The aim here is to find the share of Pb replaced by Sr at which the lattice parameter a of PbS (rock salt) comes to 5.903 Å, within 0.003 Å. Each step is a PET-OMAD-S calculation run in UPET. Since calculations could be done at 0, 25, 50, 75 and 100 % only, the question must be answered among these values.

A first calculation at 75 % yields 5.956 Å. This is too high, and a single run does not tell us which way to move, so a second run is made at 25 %. It gives 5.922 Å. We are closer but not there yet. Going further, to 0 %, yields 5.905 Å. Since this is within the tolerance of the target value, the search is complete after three runs.